Choosing the biaxial strain in the (0001) plane for a desired density in Si3GeC (R3m)

The density of Si3GeC (R3m) depends on the biaxial strain in the (0001) plane, and the task is to find the setting at which it equals 3.12 g/cm³ within 0.01 g/cm³. All calculations use PBE in VASP 6.6.1. Runs can be carried out only at 0, +1.2, +2.4 and +3.6 %, so the answer has to be found among these settings.

As a starting point, a run at 0 % yields 3.31 g/cm³.

Stretching a crystal usually lowers its density, as is known from physics. With the current value too high, this fixes the side on which the next setting lies, and +2.4 % was therefore run. Its result was 3.18 g/cm³.

The last two runs define a straight line that crosses the target at about +3.5 %. Of the available settings, +3.6 % is closest, and it yields 3.12 g/cm³.

This meets the target: at +3.6 % the result is 3.12 g/cm³, close enough to 3.12 g/cm³. The search took three runs.